The target is an extinction coefficient at 589 nm of 1.48 for MgPbP2 (I-42d), within 0.01. The corresponding strain along [001] under uniaxial stress is located by a sequence of r2SCAN calculations in VASP. The set of settings at which runs are possible is limited to 0, +0.8, +1.6 and +2.4 %.

The initial run is made at 0 % and yields 1.63. The search began at an extreme of the available settings. The value obtained there was too high, which leaves only settings on one side. Of these, +1.6 % is taken next and gives 1.53.

A straight line through the last two runs reaches the target at about +2.40 %. The nearest available setting, +2.4 %, gives 1.48. The target, 1.48, is thus reached within the tolerance after three runs.